### Screening crystals with the Heusler structure for a chosen density

Our goal is to find, among 11 crystals with the Heusler structure, a crystal with a density of 2.58 g/cm³, to within 0.30 g/cm³. The density is calculated with PW91 in SIESTA 5.4.2, one candidate at a time.

For every candidate we already know the mean atomic mass, listed below.

| candidate | mean atomic mass (u) |
|---|---|
| LiZnPd2 | 71.29 |
| LiPd2Ge | 73.10 |
| LiZrPt2 | 122.08 |
| AlRu2Mo | 81.27 |
| MgSc2Al | 35.30 |
| LiPd2Sb | 85.39 |
| MgAlRh2 | 64.28 |
| YZn2Cu | 70.80 |
| LiPd2Sn | 84.62 |
| LiMg2Ge | 32.05 |
| LiAg2Ge | 73.83 |

Earlier results give a useful rule for crystals with the Heusler structure: where the mean atomic mass is higher, the density is mostly higher as well. We let this guide the choice. Our first choice is MgAlRh2, and we get 7.48 g/cm³. Too high. LiMg2Ge, whose mean atomic mass is 32.05 u, is lower in mean atomic mass and gives 2.74 g/cm³. So this crystal is the one we wanted, and we are done.